Which of 10 films with (100) faces has an ionisation energy of 6.13 eV, within 0.09 eV? To find out, I calculated the ionisation energy with PBEsol in Quantum ESPRESSO 7.5 for one candidate after another. From earlier calculations I already have the band gap of every candidate. They are listed here:

| candidate | crystal structure | film | band gap (eV) |
|---|---|---|---|
| Si2Sn(100) | I4_1/amd | 6.1 Å, H-capped | 0.81 |
| SrLaGaO4(100) | I4mm | 9.6 Å | 2.62 |
| Y2O3(100) | C2/m | 4.5 Å | 3.15 |
| MgSiO3(100) | C2/m | 10.3 Å | 3.23 |
| Ca4SbAsO(100) | I4mm | 4.6 Å | 1.03 |
| MgZn3O4(100) | Imm2 | 8.6 Å | 1.28 |
| MgTa2O6(100) | P4_2/mnm | 9.5 Å | 3.31 |
| Cs2S3(100) | Cmc2_1 | 15.1 Å | 1.41 |
| Zr2SeO3(100) | – | 10 Å, Se at the surface | 0.62 |
| MgZn3S4(100) | Pmn2_1 | 5.7 Å | 2.87 |

Among films with (100) faces, the earlier calculations mostly pair a larger band gap with a higher ionisation energy. I applied this rule only to films with (100) faces when choosing the next candidate.

I calculated Ca4SbAsO(100) first. The result was 2.74 eV. To bring the value up, I turned to a crystal with a larger band gap. That was MgTa2O6(100), at 3.31 eV, which gave 8.12 eV. From a linear estimate through the last two results, the target lies near a band gap of 2.47 eV. The closest remaining candidate is SrLaGaO4(100), at 2.62 eV. It gave 4.46 eV. A linear estimate from the last two results points to a band gap of about 2.93 eV. Among those left, MgZn3S4(100) with 2.87 eV comes closest, and its result was 6.17 eV. That matches the target of 6.13 eV within the tolerance, which makes this crystal the one sought. The search took four runs.